### Matching a set formation energy within crystals of space group Immm

This section looks for a crystal among 11 crystals of space group Immm whose formation energy is −2.07 eV/atom, within 0.10 eV/atom. Candidates are calculated one after another with PBE in SIESTA.

Already available for all candidates is the mean atomic mass, given in this table.

```
candidate  mean atomic mass (u)
Ni4PtSi10                  47.4
Zr3VO8                     37.7
Mg3ZnF8                    24.2
CuAg5Sn2                  105.0
Sn3Se2S                    91.0
Ca2Cu3O5                   35.1
Hf2TiSe6                   97.6
Cd3Se2S                    87.9
ZrSiGe2O8                  32.7
Y2Sc3N5                    38.3
HfTi4N5                    44.0
```

Earlier results for crystals of space group Immm show that those with a higher mean atomic mass mostly have a higher formation energy. This guides the choice of candidates. First in line is Zr3VO8, with a formation energy of −3.10 eV/atom. Too low. The search turns to Ni4PtSi10, whose mean atomic mass of 47.4 u is higher, and finds −0.34 eV/atom. A straight line through the last two results puts the target at a mean atomic mass of about 41.3 u. Of the remaining candidates, HfTi4N5 comes nearest (44.0 u), and it gives −1.93 eV/atom. The result exceeds the target. Moving to a lower mean atomic mass, the next candidate is Y2Sc3N5 (38.3 u), which gives −2.00 eV/atom. That makes it the crystal sought, and the search stops after four runs.